For Si (Ia-3), I determine with SCAN calculations in VASP 6.6.1 the biaxial strain in the (001) plane at which the volume per atom comes to 18.09 Å³ within 0.05 Å³. Only the settings -2.4, -1.6, -0.8 and 0 % could be computed, so the answer has to be chosen from among them.

A first calculation at −2.4 % results in 17.51 Å³. At this point my result was too low. It is known that stretching a crystal usually gives it more volume, so the next setting I chose was −0.8 %, and it yielded 17.96 Å³. Following a straight line through the last two runs, the target should lie near −0.34 %. The nearest available setting, 0 %, gives 18.19 Å³. The search ended without a match. Between the adjacent settings −0.8 % and 0 %, the result passes through 18.09 Å³, but neither run falls within the tolerance. Of the two, 0 % comes closest with 18.19 Å³. Interpolating linearly, I estimate that the target corresponds to about −0.35 %.

All calculations described above appear in the following table, in the order they were made.

| strain (%) | volume per atom (Å³) |
|---|---|
| −2.4 | 17.51 |
| −0.8 | 17.96 |
| 0 | 18.19 |